# Identification of a crystal with a target formation energy among crystals of four elements

Among 13 crystals of four elements, the one with a formation energy of -0.7088 eV/atom, within 0.1000 eV/atom, was sought. The formation energy was calculated for one candidate at a time at the PBE level with VASP.

Earlier calculations provide the mean nearest-neighbour distance for every candidate. These values are given below.

```
candidate,structure,mean nearest-neighbour distance (Å)
Cs2Li2SiO4,P-1,2.020
HfTaNbC3,I4mm,2.243
Al4GaIn2P7,Imm2,2.407
Ba3SiGe2Sn3,R32,3.034
SrLaSn2O6,R32,2.213
AlGa2BSb4,Pm,2.500
KLaTi2O6,Pmm2,2.066
Sc2CrFeO6,R3,1.986
Ca2ZnCdO4,P-42m,2.117
CdCu2SnTe4,I-42m,2.670
AlGa2AsP2,Imm2,2.405
Mn2Fe3CoNi4,P4mm,2.477
Nb2BiAsS4,P-3m1,2.539
```

Earlier results for crystals of four elements show that those with a larger mean nearest-neighbour distance mostly have a higher formation energy. This trend was used to guide the choice of candidates. Initially, Al4GaIn2P7 was calculated, and its formation energy was found to be -0.4726 eV/atom. Since the value exceeded the target, AlGa2AsP2, with a smaller mean nearest-neighbour distance of 2.405 Å, was calculated next, yielding -0.4467 eV/atom. The value for AlGa2AsP2 runs against the assumed trend and lies further from the target, which shows that more than the mean nearest-neighbour distance is involved. Further candidates were considered. A crystal with a smaller mean nearest-neighbour distance was required, since the result was too high. For HfTaNbC3, with 2.243 Å, the calculation yielded -0.7649 eV/atom. Agreement within the tolerance was thereby obtained, and the search among the crystals was ended after three runs.